Target volume per atom for GeSnPb6 (P-42m) and the biaxial strain in the (001) plane that yields it

Search for GeSnPb6 (P-42m): at what biaxial strain in the (001) plane is the volume per atom equal to 38.3 Å³, within 0.1 Å³? Each run is an r2SCAN calculation in the unnamed code. Runs are available only at -0.75, 0, +0.75 and +1.5 %.

At 0 %, the first run gives 38.5 Å³. The value so far is too high. Since stretching a crystal usually gives it more volume, the next setting is -0.75 %. It gives 38.3 Å³. This is within the tolerance. The search ends.